## Crystals that contain lithium: identification of a crystal with a specified band gap

Which of 10 crystals that contain lithium has a band gap of 1.357 eV, within 0.090 eV? The band gap is calculated with PBE in VASP, one candidate at a time. The table below lists the formation energy for each candidate, as obtained in earlier calculations.

| candidate | structure | formation energy (eV/atom) |
|---|---|---|
| K5LiS6 | Amm2 | -0.8795 |
| LiFe3Co3Si4 | R3m | -0.3959 |
| LiPt2 | cubic Laves | -0.4326 |
| LiTaO3 | C2/m | -2.6805 |
| CaLiAlHg | F-43m | -0.2618 |
| Li3Ag3SbAs | P3m1 | -0.3218 |
| Li2GaInO4 | P-6m2 | -1.6804 |
| KLiTa2O6 | Pmm2 | -2.6722 |
| LiMg | WC type | -0.0333 |
| NaLi2HfCuSe4 | P-42m | -1.0666 |

For crystals that contain lithium, a higher formation energy has mostly been found together with a smaller band gap in earlier results. The next candidate was selected on this basis.

1. Starting with LiFe3Co3Si4, a band gap of 0.000 eV is obtained.
2. To raise the value, NaLi2HfCuSe4 is calculated (formation energy -1.0666 eV/atom, lower): 2.247 eV.
3. The target corresponds, by a straight line through the two latest results, to a formation energy of about -0.8009 eV/atom. K5LiS6 is closest at -0.8795 eV/atom. It gives 1.368 eV.

The crystal sought is therefore this one. No further candidates were examined.